Selecting from crystals of space group R3m by effective electron mass

Which of the 11 crystals of space group R3m reaches an effective electron mass of 2.12 mₑ, within 0.01 mₑ? To answer this, HSE06 calculations in VASP are run for one candidate at a time.

For each candidate, the band gap is already known from earlier calculations:

| candidate | band gap (eV) |
|---|---|
| Sn4Se7S | 1.1 |
| InBN2 | 2.1 |
| AlBN2 | 4.5 |
| SnSiO3 | 1.8 |
| GaCdSbSe | 0.9 |
| AgSbSeS | 0.5 |
| InCdAsTe | 0.4 |
| Sn4TeSeS6 | 1.1 |
| CsNO3 | 5.3 |
| ZnAlSbSe | 1.0 |
| ZnAlPSe | 2.9 |

Earlier results for crystals of space group R3m show that those with a larger band gap mostly have a larger effective electron mass, and this guides the choice. First in line is ZnAlPSe, whose effective electron mass is 0.35 mₑ. Since the result is below the target, the next candidate has a larger band gap. The choice is CsNO3 (5.3 eV), which gives 2.13 mₑ. With this result, the crystal sought has been found.